This section locates the shear strain between [001] and [110] at which the calculated Fermi velocity of Al (fcc) equals 15.26 ×10⁵ m/s, within 0.01 ×10⁵ m/s. All runs use SCAN in VASP 6.6.1. No setting other than 0, +1.12, +2.25 and +3.38 % can be sampled.

The first run, at +3.38 %, gives 15.14 ×10⁵ m/s. The opening run at the edge of the range produced a value that is too low. With one side excluded, the search continues at +1.12 %, which yields 15.22 ×10⁵ m/s.

From a straight line through the last two runs, the target lies near 0.0 %. Running at the nearest setting, 0 %, yields 15.26 ×10⁵ m/s. This value falls inside the tolerance, which concludes the search.